**Worked example: the biaxial strain in the (111) plane at which CeN (rock salt) reaches a given mean nearest-neighbour distance**

Worked exercise: using PBEsol in VASP, determine the biaxial strain in the (111) plane for which the mean nearest-neighbour distance of CeN (rock salt) equals 2.499 Å to within 0.001 Å. Runs are available at -1, -0.5, 0, +0.5 and +1 % only, so the answer must be sought among these settings.

We begin at +1 % and obtain 2.503 Å. Our value is too high at this stage. Since stretching a crystal usually moves its atoms apart, the next setting to try is +0.5 %, and it gives 2.499 Å. We are within the tolerance, so the search is complete.